Among 15 crystals that contain aluminium, we look for an effective electron mass of 0.110 mₑ, within 0.020 mₑ, by computing one candidate at a time with LDA in CP2K 2026.2.

The following table collects the band gap of each candidate as obtained in earlier calculations.

```
candidate          structure  band gap (eV)
AlAgO2              P6_3/mmc            1.6
AlGa2InS6                 Cm            1.4
Al5Ga3As8               P3m1            0.9
AlIn6P7                I-4m2            0.8
YAlBN3                  P3m1            1.8
LaAlO3      cubic perovskite            3.3
ScAl2GaO6                 R3            4.6
Sc2AlGa3N6              P2/m            0.5
AlPO4                   Pnma            5.7
GaAl3N4                   Cm            3.8
Al3Sb2As                Imm2            1.1
AlBN2                  P-4m2            3.0
Al4InSbAs4              Imm2            0.9
ZrAl2O5                 Cmcm            4.7
AlSe                   P-6m2            1.1
```

We select candidates using earlier results for crystals that contain aluminium, in which a larger band gap mostly accompanies a larger effective electron mass.

The first candidate is AlPO4, whose effective electron mass comes out at 0.484 mₑ. This is too high, so we turn to a crystal with a smaller band gap: GaAl3N4, with a band gap of 3.8 eV, gives 0.298 mₑ. A straight line through the last two results puts the target at a band gap of about 1.9 eV. Of the remaining candidates, YAlBN3 comes closest (1.8 eV) and gives 0.322 mₑ. With YAlBN3, the value moves the wrong way, which shows that factors besides the band gap matter. We proceed with further candidates. Since the result is too high, the next candidate has a smaller band gap. AlIn6P7 (0.8 eV) gives 0.070 mₑ. The result lies below the target, which points to Al4InSbAs4 with its larger band gap of 0.9 eV. It yields 0.113 mₑ. With this result inside the tolerance, the search identifies this crystal and concludes after five runs.